A crystal with a Young's modulus of 96.5 GPa, within 10.0 GPa, was sought among 12 crystals that contain indium. The Young's modulus was calculated for one candidate after another with PBE in VASP 6.6.1. The table below gives the formation energy for each candidate, as obtained in earlier calculations.

```
candidate	formation energy (eV/atom)
YAlIn2N4 (Cmmm)	-0.4688
InN (zinc blende)	0.1007
In2Pt (antifluorite)	-0.4731
YScAlInN4 (P2/m)	-1.0169
Al3InSb3As (R3m)	-0.1929
Na2LiInP2 (P-4m2)	-0.4838
Ga2InBSb4 (P3m1)	0.1621
ScInPN (P3m1)	-0.6398
Y2GaInN4 (P-42m)	-0.7277
Ga2InP3 (P6_3mc)	-0.3190
Sc2AlInN4 (Cm)	-1.0746
Sc2AlInN4 (Pmmm)	-1.0666
```

Earlier results for crystals that contain indium show that those with a higher formation energy mostly have a lower Young's modulus, and this was used to guide the choice of candidates.

A value of 327.4 GPa was obtained for Sc2AlInN4 (Pmmm), the first candidate. Too high a result was obtained, and the next candidate, Al3InSb3As, was picked for its higher formation energy of -0.1929 eV/atom. Its result is 70.2 GPa. A linear estimate from the last two results places the target at a formation energy of about -0.2822 eV/atom. The nearest remaining candidate is Ga2InP3, at -0.3190 eV/atom, which gave 103.2 GPa. This lies within the tolerance, and the search was stopped after three runs, with this crystal as the result.